**Which biaxial strain in the (001) plane brings SrScSi2Sn2 (Amm2) to the wanted density**

I searched for the biaxial strain in the (001) plane at which the density of SrScSi2Sn2 (Amm2) is 5.200 g/cm³, give or take 0.006 g/cm³, using PBEsol in Quantum ESPRESSO. Runs are possible at -1.5, -1, -0.5 and 0 % and at no setting in between.

The first run, at 0 %, gave 5.182 g/cm³. With the current value too low, and given that stretching a crystal usually lowers its density, the sensible next step was -0.5 %. It produced 5.212 g/cm³. Neither of the adjacent settings -0.5 % and 0 % gets within the tolerance, although 5.200 g/cm³ lies between what they give. The best of them is -0.5 %, with 5.212 g/cm³. By linear interpolation the target would be reached at about -0.30 %, which is not one of the available settings.